Among 9 crystals of space group P3m1, which one has a minimum direct gap of 1.57 eV, to within 0.04 eV? Candidates are calculated one after the other with HSE06@PBE in GPAW 26.7.0. Prior to these calculations, all structures were relaxed with PBEsol.

For all candidates, the mean atomic mass is available in advance. The values are as follows.

\begin{tabular}{lr}
\hline
candidate & mean atomic mass (u) \\
\hline
Al7InN8 & 26 \\
CaGaGeH & 46 \\
ZnPb2Se3 & 119 \\
MgZn5Te3Se3 & 81 \\
Y2AlInN4 & 47 \\
Mg6TeSe3S2 & 48 \\
Zn6TeSeS4 & 61 \\
ZnBeCd4Te4Se2 & 99 \\
Zn2CdHgS4 & 72 \\
\hline
\end{tabular}

Earlier results for crystals of space group P3m1 show that those with a higher mean atomic mass mostly have a smaller minimum direct gap. This relation is used to guide the choice of candidates.

Zn2CdHgS4 is taken as the first candidate. The calculated minimum direct gap is 1.81 eV.

The value lies above the target. The search therefore moves to MgZn5Te3Se3, whose mean atomic mass of 81 u is higher, and obtains 1.55 eV.

With 1.55 eV, MgZn5Te3Se3 satisfies the target, and no further candidates need to be calculated.